To find the pressure that brings the volume per atom of V2TeI2O (P4mm) to 21.96 Å³ (within 0.20 Å³), I ran a series of rev-vdW-DF2 calculations with CP2K. The settings available are 0, 2, 4 and 8 GPa. No other values can be run.

The first run, at 0 GPa, gives 23.21 Å³. At this point the result is too high. The physics helps here: pressure lowers the volume per atom. So 2 GPa is the sensible next step, and it returns 22.06 Å³. That is within the tolerance, so the search stops here.